### Matching a wanted band gap across crystals of space group Pmm2 that contain oxygen

Which of 8 crystals of space group Pmm2 that contain oxygen has a band gap of 0.24 eV within 0.02 eV? Band gap is calculated one candidate at a time with r2SCAN+D3(BJ) in VASP 6.6.1.

Below are the formation energies of all candidates, as calculated earlier.

| candidate | formation energy (eV/atom) |
|---|---|
| CdSn5O6 | -1.3479 |
| MgSn3O4 | -1.6944 |
| ZnCdSn2O4 | -1.1966 |
| Cu2GeSnO6 | -1.2210 |
| MgSn5O6 | -1.6044 |
| MgSnO2 | -1.9616 |
| ZnSn3O4 | -1.3584 |
| CdSn3O4 | -1.3074 |

Earlier results for crystals of space group Pmm2 that contain oxygen show that a higher formation energy mostly goes with a smaller band gap. This guides the choice of candidates.

Candidate 1 is MgSn3O4, with a band gap of 0.57 eV.

The value is above the target, so the next candidate has a higher formation energy. This is MgSn5O6 (-1.6044 eV/atom), which gives 0.23 eV.

Match found after two runs: this crystal meets 0.24 eV within tolerance.